### Selection of crystals that contain vanadium by Debye temperature

The task is to identify which of 10 crystals that contain vanadium has a Debye temperature of 793.5 K, within 20.0 K. The Debye temperature is calculated for one candidate at a time with HSE06 in the unnamed plane-wave code.

The candidates and their mean nearest-neighbour distance, as obtained in earlier calculations, are listed in the table below.

| candidate | structure | mean nearest-neighbour distance (Å) |
|---|---|---|
| Nb2VC3 | P-3m1 | 2.158 |
| Hf3VCo4 | Im-3m | 2.719 |
| HfVSn2O8 | Immm | 1.986 |
| VMo3N4 | P-3m1 | 2.119 |
| TaV2 | cubic Laves | 2.645 |
| Zr2VC3 | P-3m1 | 2.228 |
| Nb3V3CoRh | R3 | 2.485 |
| VSnO4 | Cmmm | 1.936 |
| Ti2VC3 | P-3m1 | 2.108 |
| VMo7 | P4/mmm | 2.693 |

Within crystals that contain vanadium, earlier results show a lower Debye temperature for most of those with a larger mean nearest-neighbour distance. This serves as a guide in choosing among the candidates.

Starting with VMo7, the calculation yields a Debye temperature of 489.6 K. Since the result falls short of the target, the next candidate should have a smaller mean nearest-neighbour distance. This is Zr2VC3 (2.228 Å), which gives 793.7 K. The crystal sought has thus been found after two runs.